## Candidate search by bulk modulus across crystals that contain yttrium

This memo reports a search among 9 crystals that contain yttrium for one with a bulk modulus of 94.7 GPa, to within 2.0 GPa. Candidates are calculated one after another with MACE-MPA-0 using MACE.

From earlier calculations, the mean nearest-neighbour distance of each candidate is:

```
candidate	mean nearest-neighbour distance (Å)
YScO3 (R-3)	2.1268
YInSiGeO7 (P1)	1.7882
YNbSiGeO8 (I-4m2)	1.7853
YNiCu (Imma)	2.7211
YNbNi2Sn2 (R3m)	2.5723
YAl2GaN4 (Cm)	1.9539
Y2HfSiO7 (Cm)	1.8640
YCd4SbS4 (P4/mmm)	2.7466
YAlN2 (P-6m2)	2.1574
```

Within crystals that contain yttrium, the mean nearest-neighbour distance and the bulk modulus have tended to move in opposite directions: those with a larger mean nearest-neighbour distance mostly have a lower bulk modulus. This informs the choice. A first calculation for YNbNi2Sn2 returns 116.8 GPa. That is too high, so a crystal with a larger mean nearest-neighbour distance is next: YCd4SbS4, with a mean nearest-neighbour distance of 2.7466 Å. It gives 45.2 GPa. Linear estimate from the last two results: a mean nearest-neighbour distance of about 2.6261 Å. The closest candidate left is YNiCu, at 2.7211 Å, which yields 95.0 GPa. The crystal meets the requirement, so no further candidates are checked. Total: three runs.